Calculations with PBEsol in GPAW serve to find the pressure that brings the density of In2TeS (R-3m) to 6.47 g/cm³, to within 0.01 g/cm³. Calculations are available only at 0, 0.5, 1 and 1.5 GPa, so the answer must be chosen from these settings.

A first calculation at 0 GPa yields 6.43 g/cm³. The value so far is too low. Since pressure raises the density, the next run uses 1 GPa, which gives 6.54 g/cm³. A linear estimate places the target at about 0.36 GPa. At 0.5 GPa, the nearest available setting, the result is 6.49 g/cm³. Neither 0 GPa nor 0.5 GPa reaches 6.47 g/cm³ within the tolerance, although their results enclose it and the two settings are neighbours. The better of them is 0.5 GPa, giving 6.49 g/cm³. A straight line between their results meets the target at about 0.33 GPa.

All runs discussed so far are collected in the following table in chronological order.

\begin{tabular}{lr}
\hline
pressure (GPa) & density (g/cm³) \\
\hline
0 & 6.43 \\
1 & 6.54 \\
0.5 & 6.49 \\
\hline
\end{tabular}